### Searching crystals that contain nitrogen for a given band gap

Find which of 10 crystals that contain nitrogen has a band gap within 0.1 eV of 2.1 eV. Each candidate is calculated in turn, using HSEsol in VASP. The crystal structures had previously been relaxed with PBEsol.

The mean atomic mass, already known for each candidate, is listed below.

| candidate | structure | mean atomic mass (u) |
|---|---|---|
| In4PN3 | P-43m | 66.53 |
| Si4GePbN8 | Pm | 36.02 |
| Y3Sc2InN6 | P2/m | 46.29 |
| Li4BN2Cl | P4/mmm | 12.75 |
| ScGaInN3 | Pm | 45.25 |
| YSc6Ga3N10 | Pm | 35.39 |
| YScAlN3 | P3m1 | 33.81 |
| MnCN2 | P-6m2 | 23.74 |
| AlN | rock salt | 20.49 |
| YScAl4N6 | Pm | 27.15 |

We are guided by earlier results for crystals that contain nitrogen: where the mean atomic mass is higher, the band gap is mostly smaller.

We begin with In4PN3, which gives 0.0 eV. Too low, so Y3Sc2InN6 is tried next, with its lower mean atomic mass of 46.29 u. Result: 1.5 eV. A linear estimate from the last two results gives a mean atomic mass of roughly 38.19 u. The closest remaining candidate is Si4GePbN8, at 36.02 u, which gives 2.8 eV. Linearly, the target corresponds to a mean atomic mass of about 41.55 u. Among the remaining crystals, ScGaInN3, with 45.25 u, is nearest. It gives 2.1 eV. That is close enough to the target, so this crystal is the answer.